This search looks among 14 crystals of space group R3m that contain sulfur for one with a band gap of 1.48 eV, within 0.07 eV. Candidates are calculated one by one with PBE in VASP. All candidates have a known mean atomic mass. The table gives these values.

```
candidate    mean atomic mass (u)
CuHgTeS                       106
TaCu3Se3S                      80
Cd6PbS7                        79
Mg2Zn5SeS6                     46
Ag3TeS3Cl                      73
Cd3Hg2Se2S3                    99
GeSnTeS                        88
Zn4SnS5                        54
Zn7SeS6                        52
Mg3Cd4Se5S2                    70
Hf4SeS7                        85
CrAuS2                         78
Zn5Te2Se2S                     77
LuAuSeS                       121
```

We choose candidates using a trend in earlier results for crystals of space group R3m that contain sulfur. In these, the band gap is mostly smaller when the mean atomic mass is higher.

Cd6PbS7 is the first candidate. It gives 1.09 eV. This is too low, so the next candidate has a lower mean atomic mass: Mg3Cd4Se5S2, with 70 u. It gives 0.89 eV. For Mg3Cd4Se5S2, the value moved away from the target. The rule of thumb fails here, and the mean atomic mass alone does not decide the result. The search continues. Since the value is too low, we move to a lower mean atomic mass. The candidate is Zn4SnS5 (54 u), which gives 1.45 eV. This crystal is the one we looked for. The search ends here.